Using r2SCAN in VASP 6.6.1, we look for the strain along [001] under uniaxial stress at which YScTaNbO8 (P2) has an effective hole mass of 1.95 mₑ, give or take 0.01 mₑ. The workflow supports runs at -3.6, -2.4, -1.2 and 0 % and at no other settings.

We start at 0 %, which gives 2.04 mₑ. A first run at the outermost setting gave a value that was too high. The only way to go from there is toward the other end, so we tried -1.2 % next and got 1.95 mₑ. With that, the result is within the tolerance and the search is done.